# Finding the biaxial strain in the (001) plane that gives Sr2ZrRuO6 (I4/m) its target density

We want the biaxial strain in the (001) plane at which the density of Sr2ZrRuO6 (I4/m) comes to 5.927 g/cm³, give or take 0.010 g/cm³. Calculations with CHGNet 0.3.0 in the chgnet package should tell us. The choice is restricted to the settings we can actually run, which are -3, -2, -1 and 0 %.

First up is -2 %, giving 5.859 g/cm³.

So far the result is too low. We know that stretching a crystal usually lowers its density, so that points to -3 % as the next setting. It gives 5.926 g/cm³.

That is inside the tolerance, so the search stops here after two runs.